Selecting a crystal from crystals of space group P-3m1 by its formation energy

The task is to identify, among 12 crystals of space group P-3m1, a crystal whose formation energy equals −0.493 eV/atom within 0.100 eV/atom. Calculations are performed with SevenNet-l3i5 in SevenNet 0.13.0 for one candidate at a time. The starting point is the mean nearest-neighbour distance of the candidates, taken from earlier calculations and given in the following table.

```
candidate,mean nearest-neighbour distance (Å)
Hf2TiO6,2.129
HfMoN2,2.255
BaCa2Ta3O9,2.160
ScGa2InO6,2.001
AlGaAg2O4,2.018
Ca4Nb2O9,2.103
Hf2VC3,2.228
Ta3Mo3Si2C4,2.249
HfNb2N3,2.195
Ti7CrN8,2.129
Ni2PtSi6,2.352
CdCu2SiO4,1.914
```

For crystals of space group P-3m1, earlier results indicate that a larger mean nearest-neighbour distance mostly comes with a higher formation energy, so the next candidate is picked accordingly. For BaCa2Ta3O9, with which the search opens, the result is −2.799 eV/atom. Since the result lies below the target, we turn to a crystal with a larger mean nearest-neighbour distance, namely HfMoN2 at 2.255 Å. It gives −0.886 eV/atom. To raise the value toward the target, a crystal with a larger mean nearest-neighbour distance is chosen next: Ni2PtSi6, at 2.352 Å, which gives −0.388 eV/atom. In total, three runs were carried out, and the search ends without locating the wanted crystal. From the trend in the results and the guiding rule, its mean nearest-neighbour distance ought to lie between 2.255 Å and 2.352 Å, but the remaining candidates all fall outside this window. The nearest value found belongs to Ni2PtSi6 and amounts to −0.388 eV/atom.